The aim is to find, among 11 crystals of space group P6_3/mmc that contain arsenic, one with a maximum zone-centre phonon frequency without LO shift of 158 cm⁻¹ to within 20 cm⁻¹. Candidates are calculated one after another using PET-MAD-S 1.6 in UPET.

Values of the volume per atom, taken from earlier calculations, are shown for every candidate in the table.

| candidate | volume per atom (Å³) |
|---|---|
| NaAuAs | 23.6 |
| Zr2As2S | 22.2 |
| K2InAs | 32.1 |
| K2LiAs | 29.7 |
| LiBeAs | 15.8 |
| NaAgAs | 19.1 |
| NaCuAs | 20.5 |
| BeInAs | 21.2 |
| Hf2AsP | 18.7 |
| BeAgAs | 17.2 |
| BeCuAs | 14.5 |

Previous results show a trend within crystals of space group P6_3/mmc that contain arsenic: a larger volume per atom mostly goes with a lower maximum zone-centre phonon frequency without LO shift. The search uses this to choose. The first candidate is BeInAs, with a calculated maximum zone-centre phonon frequency without LO shift of 588 cm⁻¹. Too high a result leads to K2InAs, a candidate with a larger volume per atom (32.1 Å³). The calculation gives 134 cm⁻¹. A linear estimate puts the target at a volume per atom of about 31.5 Å³. Of the remaining crystals, K2LiAs is nearest, at 29.7 Å³, and it yields 273 cm⁻¹. The search ended without a match. Based on the results gathered and the rule that guided the search, the wanted crystal was expected to have a volume per atom between 29.7 Å³ and 32.1 Å³, yet none of the untried candidates fell within that range. The closest result was that of K2InAs, at 134 cm⁻¹.